For InAg3Au (R3m), find the biaxial strain in the (0001) plane that gives an in-plane stress of 2.41 GPa, to within 0.30 GPa. You compute each setting with PET-OMAD-S in UPET 0.3.1. Only the settings -3, -1.5, +1.5 and +3 % are available for runs.

A first calculation at +1.5 % gives 1.80 GPa.

So far the result is too low. We know that more stretching needs more tensile stress. This tells us which side to search, and the next run uses +3 %, which gives 3.06 GPa.

No setting reaches the target of 2.41 GPa. The neighbouring settings +1.5 % and +3 % give results on either side of it, but neither lies within the tolerance. The closer one is +1.5 %, with 1.80 GPa. A straight line between the two results crosses the target at about +2.2 %.